Sought: a crystal among 8 crystals that contain calcium with a longitudinal speed of sound of 3.359 km/s, to within 0.100 km/s. Calculations use SevenNet-l3i5 in SevenNet, one candidate after another.

The table lists the mean nearest-neighbour distance for each candidate, taken from earlier calculations.

| candidate | structure | mean nearest-neighbour distance (Å) |
|---|---|---|
| BaCa5 | C2/m | 3.97 |
| Ca6SiSnO2 | Fm-3m | 2.59 |
| CaMg4PbS6O24 | P-3 | 1.60 |
| CaHf2SnO6 | P4/mmm | 2.22 |
| Ca6GeSnO2 | P4/mmm | 2.59 |
| CaSn2Pb | P4/mmm | 3.43 |
| CaSnPb2 | P4/mmm | 3.47 |
| CaHf2SnO6 | Amm2 | 2.08 |

Within crystals that contain calcium, mean nearest-neighbour distance and longitudinal speed of sound mostly move in opposite directions in earlier results, with a larger mean nearest-neighbour distance giving a lower longitudinal speed of sound. This guides which candidate comes next. The search starts with CaMg4PbS6O24, which gives 5.176 km/s. Too high, so the search moves to a larger mean nearest-neighbour distance. Ca6SiSnO2, at 2.59 Å, gives 5.857 km/s. Against expectation, the value for Ca6SiSnO2 moves off target. Other factors besides mean nearest-neighbour distance play a part, and the search goes on. Since the value is too high, BaCa5 follows, with its larger mean nearest-neighbour distance of 3.97 Å. The result is 3.322 km/s. Its result matches the target of 3.359 km/s within the tolerance, and the search stops after three runs.